Picking a crystal by its ionisation energy among films with (110) faces

The goal: among 11 films with (110) faces, find an ionisation energy of 3.19 eV. Within 0.20 eV is fine. The ionisation energy comes from LDA, run in CP2K, candidate by candidate. Structures first, then these numbers. The structures were relaxed with PBE.

Each candidate has a known band gap from earlier calculations. They are listed below.

| candidate | crystal structure | film | band gap (eV) |
|---|---|---|---|
| Y2Si2O7(110) | C2/m | 5.4 Å | 3.466 |
| Na4H3F(110) | P4/mmm | 9.6 Å | 3.450 |
| ScAl2GaN4(110) | P4mm | 10.7 Å | 0.909 |
| SiGe(110) | zinc blende | 21.8 Å, H-capped | 0.780 |
| YN(110) | rock salt | 6.9 Å | 0.968 |
| BN(110) | zinc blende | 6.4 Å | 2.077 |
| SnSiO4(110) | I4_1/amd | 4.6 Å | 1.517 |
| ZnO(110) | zinc blende | 8.2 Å | 1.199 |
| GaCuSe2(110) | I-42d | 8.0 Å | 0.921 |
| SiGeO4(110) | C222_1 | 15.2 Å | 4.021 |
| BAs(110) | zinc blende | 20.4 Å | 0.359 |

For films with (110) faces, a larger band gap mostly goes with a higher ionisation energy. That is what earlier results show. So it guides our choice.

1. The first run is Y2Si2O7(110), and it gives 6.43 eV.
2. Above target. Next is YN(110), whose band gap is smaller, at 0.968 eV. We get 3.22 eV.

That is close enough to 3.19 eV. We are done after two runs.